Finding the pressure that gives NiCu4AgSn2 (R3m) a chosen lattice parameter a

For NiCu4AgSn2 (R3m), the lattice parameter a is to reach 4.284 Å, within 0.004 Å. The pressure needed for this is found with PBEsol calculations in VASP 6.6.1. The calculations cover only the settings 0, 2, 4 and 8 GPa.

The first run, at 0 GPa, gives 4.325 Å. The result so far is too high. Since pressure usually shortens the lattice parameters, the next setting is 2 GPa. It gives 4.305 Å.

A straight line through the last two runs reaches the target at about 4.1 GPa. The nearest setting available is 4 GPa. It gives 4.286 Å. The result is close enough to the target. The search took three runs.